To find a density of states near the Fermi level of 0.30 states/eV per atom within 0.04 states/eV per atom among 13 films that contain cobalt, candidates are calculated one at a time with PBEsol in the unnamed plane-wave code. Earlier calculations give the following values of mean nearest-neighbour distance for the candidates.

| candidate | crystal structure | film | mean nearest-neighbour distance (Å) |
|---|---|---|---|
| CoRh(001) | C2/m | 3.9 Å | 2.4530 |
| CoCuAg(11-20) | P3m1 | 4.0 Å | 2.4337 |
| Co4SiGe3(010) | Cm | 9.1 Å | 2.3022 |
| Co3Ni2Ru(11-20) | P3m1 | 5.1 Å | 2.3760 |
| CoNiSiGe(001) | – | 9 Å, Co at the surface | 2.3099 |
| CoPtSi2(010) | Pmc2_1 | 11.8 Å | 2.2780 |
| FeCo2Pt(110) | Pmmm | 8.4 Å | 2.4562 |
| Co4Ru(001) | C2/m | 15.8 Å | 2.4253 |
| MnFe2Co3Ni(100) | – | 10 Å, Mn at the surface | 2.4374 |
| Al2Co3Cu3(10-10) | R-3m | 4.7 Å | 2.3829 |
| CoRuSi4(110) | C2/m | 7.1 Å | 2.2852 |
| Al6CoNiCu2(11-20) | P3m1 | 4.0 Å | 2.4087 |
| CoNi2RuSi2Ge2(001) | – | 9 Å, Ru at the surface | 2.3506 |

Among films that contain cobalt, a larger mean nearest-neighbour distance has mostly gone with a higher density of states near the Fermi level in earlier results. The choice is guided by this.

First, Co4SiGe3(010) is calculated, giving 0.79 states/eV per atom. Too high. The next candidate has a smaller mean nearest-neighbour distance: CoPtSi2(010), at 2.2780 Å, gives 0.31 states/eV per atom. This is the crystal sought, and the search ends.